**Dependence of the Fermi velocity of NiAg2Pd (Pmmm) on the biaxial strain in the (010) plane**

For NiAg2Pd (Pmmm), the biaxial strain in the (010) plane is varied until the calculated Fermi velocity equals 3.106 ×10⁵ m/s within 0.010 ×10⁵ m/s. All runs use PBE in GPAW 26.7.0. Calculations are available only at the settings -0.8, 0, +0.8 and +1.6 %.

The search begins at +0.8 %, where the result is 3.023 ×10⁵ m/s. Since the result is too low and its dependence on the setting is not yet known, a second calculation is made at 0 %, giving 3.106 ×10⁵ m/s. This meets the target of 3.106 ×10⁵ m/s within the tolerance, and the search concludes after two runs.